## Matching a wanted mean nearest-neighbour distance within crystals that contain zinc

The task is to find, among 13 crystals that contain zinc, a crystal whose mean nearest-neighbour distance is 2.233 Å within 0.040 Å. Calculations with MACE-MPA-0 in MACE treat one candidate after another.

The mean atomic mass of each candidate is already known and listed below.

\begin{tabular}{lrr}
\hline
candidate & structure & mean atomic mass (u) \\
\hline
Y3Zn2Ag & P4/mmm & 84.2 \\
ZnCdHg2S4 & P-42m & 88.4 \\
ZnHgSe2 & P3m1 & 106.0 \\
Zn4P2S & P4/mmm & 50.8 \\
Mn3ZnC & Pm-3m & 48.4 \\
MgZn2CdSi2O8 & C2 & 32.3 \\
Zn5CdSe4S2 & R3 & 68.3 \\
MgZn2 & P6\_3/mmc & 51.7 \\
ZnGa2In2CuO8 & Pm & 44.7 \\
Zn3BN3 & P4/mmm & 35.6 \\
Zn3Ni10Si3 & Amm2 & 54.2 \\
ZnCdO2 & Pmmn & 52.4 \\
ZnBeTe2 & R3m & 82.4 \\
\hline
\end{tabular}

Previous work on crystals that contain zinc shows that their mean atomic masses and mean nearest-neighbour distances mostly increase together, which guides the selection.

For Zn4P2S, calculated first, the result is 2.473 Å. Too high. The next candidate should have a lower mean atomic mass, so we take Zn3BN3 (35.6 u). Its result is 1.767 Å. The last two results, joined by a straight line, reach the target at a mean atomic mass of about 45.6 u. Next comes ZnGa2In2CuO8, the closest left at 44.7 u, which gives 2.004 Å. To raise the result, we choose Mn3ZnC, whose mean atomic mass of 48.4 u is higher. The calculation gives 2.093 Å. No crystal meeting the condition was found in four runs. Taken together with the guiding rule, the results narrow the wanted mean atomic mass to the interval between 48.4 u and 50.8 u. The untried candidates all lie outside it, so the search ends. The closest value obtained was 2.093 Å, for Mn3ZnC.